For SiC (P6_3mc), the biaxial strain in the (0001) plane is sought at which the electronic permittivity equals 7.127 to within 0.002. The calculations use PBEsol in VASP. Runs may be made at -4.5, -3, -1.5 and 0 %. No other settings are possible.

The initial run at 0 % gives a value of 7.209.

The first value, obtained at the extreme setting, exceeds the target. Only one side is left open, and the next run, with -1.5 %, gives 7.159.

Drawing a straight line through the last two results places the target at about -2.5 %. The run is made at -3 %, the nearest setting, and gives 7.131.

The last step went the right way but not far enough, so the next run is at -4.5 %. It gives 7.126.

This agrees with the target of 7.127 within the tolerance. The search stops.

The following table gives every run described so far, in order of execution.

| strain (%) | electronic relative permittivity |
|---|---|
| 0 | 7.209 |
| -1.5 | 7.159 |
| -3 | 7.131 |
| -4.5 | 7.126 |